**Matching a wanted elastic constant C33 within crystals of space group I-42d**

Among 12 crystals of space group I-42d, find one with an elastic constant C33 of 69 GPa (tolerance 6 GPa). Calculations: SevenNet-l3i5 in SevenNet, one candidate per run.

Each candidate's volume per atom, from earlier calculations:

| candidate | volume per atom (Å³) |
|---|---|
| In2SnTe | 38.64 |
| MgSiN2 | 10.80 |
| GeSn2N4 | 13.01 |
| ZnBeS2 | 17.07 |
| ZnSnAs2 | 26.39 |
| MgHfAs2 | 28.05 |
| CdSiSb2 | 31.37 |
| MgSiP2 | 21.22 |
| MgSiAs2 | 24.10 |
| Mg2GeO4 | 12.53 |
| Ga2AsP | 22.14 |
| CuGeP2 | 19.15 |

For crystals of space group I-42d, previous calculations show volume per atom and elastic constant C33 mostly moving in opposite directions: a larger volume per atom, a lower elastic constant C33. The choice follows from that. First candidate MgSiP2, result 81 GPa. Too high. A larger volume per atom should help, so Ga2AsP (22.14 Å³) comes next and yields 98 GPa. The result of Ga2AsP moved away from the target, so the volume per atom is only part of the picture. Since the value is too high, the next candidate is ZnSnAs2, whose volume per atom is larger (26.39 Å³). Result: 69 GPa. That is the one, so no further candidates need to be checked.